# Minimum direct gap of CdTe (zinc blende) as a function of thickness of a film with (110) faces

At which thickness of a film with (110) faces does CdTe (zinc blende) reach a minimum direct gap of 2.00 eV, within 0.03 eV? This is determined by calculations with revPBE in Quantum ESPRESSO 7.5. The calculations use structures previously relaxed with PBE. The permitted settings are 4.7, 7, 9.3 and 11.7 Å. No other values can be requested.

The first run, at 7 Å, gives 1.52 eV. This is too low. A single run does not show which direction raises the value, so a second run is made at 9.3 Å. It gives 1.44 eV. The value moved away from the target, so the search turns to 4.7 Å. It gives 1.99 eV. The result matches 2.00 eV within the tolerance. The search ends after three runs.